## Si4Ge4Sn3Pb (Cm): determination of the strain along [010] under uniaxial stress that yields a target transverse strain

For Si4Ge4Sn3Pb (Cm), the strain along [010] under uniaxial stress is varied until the transverse strain comes within 0.020 % of 0.238 %, with each setting calculated in UPET at the PET-OMat-S level. Calculations can be performed only at -1, -0.5, +0.5 and +1 %.

The first run is made at -0.5 % and gives 0.126 %. The next setting is -1 %, since the value so far is too low and a crystal that is stretched in one direction usually shrinks across it. The run with -1 % returns 0.242 %. The target is thereby met within the tolerance, so no further runs are made. For a result of exactly 0.238 %, interpolation between the runs gives a setting of approximately -0.983 %.